The task is to determine the biaxial strain in the (0001) plane at which the mean nearest-neighbour distance of HfSiC2 (R3m) reaches 1.989 Å, within 0.001 Å. This is addressed by calculations with PBE in VASP. Calculations are available only at the following settings: 0, +0.75, +1.5 and +2.25 %.

An initial run is made at 0 % and gives 1.976 Å. With the result too low, the next setting is chosen on the side indicated by physics: stretching a crystal usually moves its atoms apart. The run at +1.5 % returns 1.985 Å. Using a linear estimate from the last two runs, the target lies at about +2.17 %. The nearest available setting, +2.25 %, gives 1.989 Å. This is within the tolerance of the target, and the search ends.

For reference, the complete set of runs is tabulated below in the sequence in which they were carried out.

```
strain (%)  mean nearest-neighbour distance (Å)
0                                         1.976
1.5                                       1.985
2.25                                      1.989
```